Which of these 8 sheets that contain indium has an electron affinity of 3.64 eV, within 0.03 eV? We calculate the electron affinity one candidate at a time with HSE06 in VASP. We used structures already relaxed with PBEsol and did not relax them again. The table shows the band gap of every candidate, taken from earlier calculations.

```
candidate,band gap (eV)
GaIn2Se3,2.60
In2Se3,2.12
InClO,4.26
InSb2Se4Br,1.72
InCl3,5.49
Ga2In4TeSe5,2.02
ScInSb4Se8Br2,1.78
InBiTeSe2,0.23
```

In earlier results for sheets that contain indium, the electron affinity was mostly smaller where the band gap was larger. This tells us which candidate to try next.

Starting with InClO, we get 4.44 eV. Above the target, so a larger band gap is next: InCl3 with 5.49 eV. Result: 3.64 eV. So this crystal is the one we were looking for.